There are 12 crystals that contain oxygen. We need one with a band gap of 3.026 eV within 0.100 eV. Each candidate is run separately with PBE in VASP.

From earlier calculations, the formation energy of every candidate is known. It is listed below.

```json
[
  {"candidate": "LaLuO3", "structure": "I4/mcm", "formation energy (eV/atom)": -3.467},
  {"candidate": "FeCoO3", "structure": "R-3", "formation energy (eV/atom)": -1.109},
  {"candidate": "LuAl2BiO6", "structure": "P4/mmm", "formation energy (eV/atom)": -2.570},
  {"candidate": "MgCdSn2O4", "structure": "Pm", "formation energy (eV/atom)": -1.452},
  {"candidate": "Ba4Zr5SnO15", "structure": "Cmmm", "formation energy (eV/atom)": -3.104},
  {"candidate": "CsTe2O6", "structure": "Fd-3m", "formation energy (eV/atom)": -1.196},
  {"candidate": "GeO2", "structure": "R32", "formation energy (eV/atom)": -1.585},
  {"candidate": "TaVO4", "structure": "P2_1", "formation energy (eV/atom)": -2.556},
  {"candidate": "Cd6SiGeO2", "structure": "Imm2", "formation energy (eV/atom)": -0.137},
  {"candidate": "TiBiO3", "structure": "R3m", "formation energy (eV/atom)": -1.996},
  {"candidate": "Hf2SiGeO8", "structure": "Pm", "formation energy (eV/atom)": -2.725},
  {"candidate": "CaMgSO", "structure": "Pmmm", "formation energy (eV/atom)": -1.831}
]
```

For crystals that contain oxygen, earlier results show a trend: those with a higher formation energy mostly have a smaller band gap. The search uses this.

FeCoO3 is calculated first and gives 0.000 eV.

Below target. Next candidate: Ba4Zr5SnO15, whose formation energy is lower at -3.104 eV/atom. Result: 3.072 eV.

This is the crystal in question, and the search is done.